Screening crystals that contain potassium for a specified formation energy

The question was which of 12 crystals that contain potassium has a formation energy of -1.387 eV/atom, within 0.070 eV/atom. The formation energy was calculated with PBE in GPAW, for one candidate at a time.

For each candidate the volume per atom was known beforehand from earlier calculations, as shown in the following table.

| candidate | structure | volume per atom (Å³) |
|---|---|---|
| K2S3 | Cmc2_1 | 28.2 |
| K4BiAsO5 | Amm2 | 22.6 |
| K5LiSe3 | P-62m | 36.1 |
| KAu3S2 | C2/m | 28.3 |
| RbK3Te4Se | R3m | 43.7 |
| K2SeBr6 | Fm-3m | 33.8 |
| KHf2BiO6 | P4/mmm | 14.2 |
| K2InAuI6 | P4/mmm | 42.2 |
| K2CaZrO4 | F-43m | 26.9 |
| KCO2 | Pbam | 15.0 |
| K2OsI5Br | I4mm | 39.7 |
| K2ReCl6 | Fm-3m | 27.9 |

The candidates were chosen with the help of earlier results for crystals that contain potassium, in which a larger volume per atom mostly goes together with a higher formation energy.

1. The search was started with K2InAuI6, which gave -0.855 eV/atom.
2. The result exceeded the target, and K2SeBr6, whose volume per atom was 33.8 Å³, was chosen for its smaller volume per atom. It gave -0.998 eV/atom.
3. To bring the result down, K2S3 was taken next, as its volume per atom of 28.2 Å³ is smaller. It gave -0.809 eV/atom.
4. Against the rule of thumb, K2S3 took the result further from the target. Evidently the volume per atom is not the only thing that matters, and the search went on. To bring the result down, K4BiAsO5 was taken next, as its volume per atom of 22.6 Å³ is smaller. It gave -1.341 eV/atom.

This agrees with the target of -1.387 eV/atom within the tolerance, and the search was concluded with this crystal. In total, four runs were made.